The aim here is to find the pressure at which Bi2TeO2 (R3m) has a lattice parameter a of 3.887 Å, to within 0.004 Å, using optB88-vdW in CP2K. We can run calculations at 0, 2, 4, 6 and 8 GPa, and at no other settings.

The search begins at 0 GPa, with a result of 3.913 Å. It is well established that pressure usually shortens the lattice parameters. With the current value too high, the sensible next choice is 4 GPa, and it yields 3.873 Å.

A straight line through the last two runs reaches the target at about 2.6 GPa. The nearest available setting is 2 GPa, which gives 3.889 Å. The result falls within the tolerance, which completes the search in three runs.